The question is which of 15 crystals that contain lanthanum has a maximum zone-centre phonon frequency without LO shift of 281 cm⁻¹, within 20 cm⁻¹. The maximum zone-centre phonon frequency without LO shift is calculated for one candidate at a time with PET-OMat-S in UPET 0.3.1.

For each candidate, the bulk modulus is already known from earlier calculations:

| candidate | structure | bulk modulus (GPa) |
|---|---|---|
| LaGa5Ir | P4/mmm | 80 |
| LaHfN2 | P4/mmm | 175 |
| La2Al3Fe | R-3m | 71 |
| La2CoSiO6 | P4/mmm | 154 |
| La2GaIn | P4/mmm | 49 |
| La2ScAlO6 | Pm | 89 |
| RbKLa2S4 | C2/m | 37 |
| La2AlCoO6 | P4/mmm | 177 |
| LaFe2BiO6 | R3 | 120 |
| LaInRh2Bi | I4mm | 79 |
| LaSb | rock salt | 50 |
| La2CuRuSb4 | P-4m2 | 64 |
| LaNi2PbS6 | Fm-3m | 86 |
| La3InSi | Pm-3m | 33 |
| LaGaNi2Si | I4mm | 101 |

The choice draws on earlier results for crystals that contain lanthanum: those with a higher bulk modulus mostly show a higher maximum zone-centre phonon frequency without LO shift.

The first candidate is LaNi2PbS6, with a maximum zone-centre phonon frequency without LO shift of 369 cm⁻¹. With the result too high, La2Al3Fe is chosen for its lower bulk modulus of 71 GPa. It yields 298 cm⁻¹. This crystal is the one the search was looking for, found after two runs.